Using MACE with MACE-MPA-0, I looked for the biaxial strain in the (001) plane at which the strain normal to the plane of Fe3RhN (Pm-3m) came to -0.4 %, allowing a deviation of 0.1 %. Runs were possible at -1, -0.5, +0.5 and +1 % and at no other settings.

The first run, at -1 %, gave 0.9 %.

With the result too high, I used the fact that a crystal that is stretched in a plane usually gets thinner across it to pick the side of the next step. +0.5 % gave -0.4 %.

With that run inside the tolerance, the search was complete after two runs.